**Finding a crystal of a chosen mean nearest-neighbour distance among crystals that contain tungsten**

A search is made among 8 crystals that contain tungsten for a mean nearest-neighbour distance of 2.5903 Å, within 0.0300 Å. One candidate at a time is calculated, with LDA in VASP 6.6.1.

Listed below is the mean atomic mass of each candidate, known beforehand.

```
candidate  structure  mean atomic mass (u)
WSO6          P6/mmm                 38.99
PtW2        fluorite                187.59
Sr2MgWO6        I4/m                 47.94
Ba2CaWO6        I4/m                 59.46
Ti2WMoO8          Cm                 41.96
VW              Cmmm                117.39
W2SiGe          Cmmm                117.10
HfWO5           Amm2                 63.19
```

Among crystals that contain tungsten, a higher mean atomic mass has mostly gone with a larger mean nearest-neighbour distance in earlier results. The choice is guided by this.

First candidate: WSO6. Result: 1.7498 Å.

The value lies below the target. A higher mean atomic mass is therefore sought, and PtW2, at 187.59 u, gives 2.5898 Å.

This crystal meets the target. The search was completed in two runs.